### Which pressure gives NaLuTi2O6 (Amm2) the wanted band gap

The aim is the pressure at which the band gap of NaLuTi2O6 (Amm2) comes to 2.534 eV, within 0.006 eV. The runs use AM05 in Quantum ESPRESSO. All calculations use structures previously relaxed with PBE. No setting other than 0, 2.5, 5 and 7.5 GPa can be run.

The search starts at 7.5 GPa, which gives 2.406 eV. Starting from an end of the range gave a value that was too low. All remaining settings lie on one side, and 2.5 GPa is next. The result is 2.480 eV.

A straight line through the last two runs reaches the target at about -1.1 GPa. The nearest available setting, 0 GPa, gives 2.535 eV. The value falls within the tolerance, and no further runs are needed.